Matching a wanted minimum direct gap within crystals of two elements

Among 13 crystals of two elements, I looked for one with a minimum direct gap of 3.5 eV, within 0.2 eV. I calculated the minimum direct gap with LAK in VASP, one candidate at a time. Each candidate's formation energy is known from earlier calculations and is given in the following table.

| candidate | formation energy (eV/atom) |
|---|---|
| FeSi (P2_13) | 0.03 |
| SiO2 (P6_222) | −3.06 |
| AlP (zinc blende) | −0.76 |
| SiGe5 (P3m1) | 0.02 |
| Ga2O3 (R3m) | −2.12 |
| Si2Sn (Imm2) | 0.16 |
| Pb2O3 (P2_1/c) | −1.27 |
| SiO2 (rutile) | −2.84 |
| SiO2 (P6_422) | −3.06 |
| SrS (rock salt) | −2.49 |
| LaN (rock salt) | −1.54 |
| BaBr2 (fluorite) | −2.71 |
| OsTe2 (Pa-3) | −0.08 |

Among crystals of two elements, the earlier calculations mostly pair a higher formation energy with a smaller minimum direct gap. I applied this rule only to crystals of two elements when choosing the next candidate.

First I calculated Ga2O3 and got 2.7 eV.

Too low. I picked SrS next, with a lower formation energy of −2.49 eV/atom, and obtained 3.6 eV.

This crystal is the one I was looking for, so the search ends here.